Finding the strain along [001] under uniaxial stress that gives La2LuAlO6 (C2/m) a chosen volume per atom

The task: find the strain along [001] under uniaxial stress at which La2LuAlO6 (C2/m) has a volume per atom of 12.747 Å³, within 0.007 Å³. We calculate with r2SCAN in VASP. Runs are available at -1.6, -0.8, 0, +0.8 and +1.6 % and at no other setting, so the answer must be one of these.

A first calculation at 0 % gives 12.760 Å³. So far the result is too high. We know that stretching a crystal usually gives it more volume. This points us to −0.8 %, and the run there gives 12.726 Å³. Settings −0.8 % and 0 % are neighbours, and their results bracket 12.747 Å³. Neither result is close enough. We report 0 % as the closest, at 12.760 Å³, and a linear interpolation puts the target near −0.31 %.